# Looking among crystals of space group Cm for a given effective electron mass

We want to find, among 10 crystals of space group Cm, a crystal whose effective electron mass is 1.493 mₑ, allowing 0.040 mₑ. The effective electron mass is calculated for one candidate after another with TPSS in VASP. The geometry of each crystal comes from an earlier relaxation with r2SCAN. From earlier calculations we already know the band gap of every candidate. They are collected here.

```
candidate     band gap (eV)
Al2Ga3InAs5P           0.83
Al5Ga3As8              1.21
Sc2Al3InN6             1.81
Al5InSb5As             0.74
Al5Ga3Sb3As5           0.42
Zr3Hf3N4O6             2.83
MgZnCd2Te4             1.31
MgZnCd2S4              1.84
Zr2TiGeO8              3.29
MgZnCd2Se4             1.25
```

In earlier results for crystals of space group Cm, the band gap and the effective electron mass mostly rise together: a larger band gap tends to come with a larger effective electron mass. This informs which candidate we take.

The first candidate is Al2Ga3InAs5P, and its effective electron mass comes out as 0.063 mₑ.

We are below the target, so we move to a larger band gap and take Zr2TiGeO8 (3.29 eV). The result is 1.493 mₑ.

The search is complete after two runs, since this crystal meets the requirement.